Searching crystals that contain calcium for a chosen bulk modulus

Which of 10 crystals that contain calcium has a bulk modulus of 41 GPa, within 5 GPa? The bulk modulus is calculated with MACE-MPA-0 in MACE 0.3.16, one candidate at a time. The formation energy of every candidate is known from previous calculations. Here they are.

```
candidate            formation energy (eV/atom)
CaAl2 (cubic Laves)                       -0.34
Ca2AlRuO6 (Fm-3m)                         -2.42
SrCaBrCl3 (R3m)                           -2.45
CaLu2S4 (spinel)                          -2.07
CaZnO2 (R-3m)                             -2.23
CaBi2O6 (P4_2/mnm)                        -1.49
SrCaTa2O6 (P4/mmm)                        -2.97
Ca4SeCI2 (C2/m)                           -1.16
CaLa2SiO6 (R-3)                           -3.28
CaLiZn2 (F-43m)                           -0.16
```

Among crystals that contain calcium, a higher formation energy usually goes with a lower bulk modulus. The search uses this as a guide.

The search opens with CaLa2SiO6. Its bulk modulus is 140 GPa.

The result is too high. The next pick is CaBi2O6, with a higher formation energy of -1.49 eV/atom. It returns 95 GPa.

This is above the target. A candidate with a higher formation energy should help, and CaAl2 has one, at -0.34 eV/atom. Its result is 57 GPa.

That is too high, so the next candidate should have a higher formation energy. The choice is CaLiZn2, whose formation energy is -0.16 eV/atom. It gives 38 GPa.

It lies within the tolerance, so this is the crystal that was sought. The search took four runs.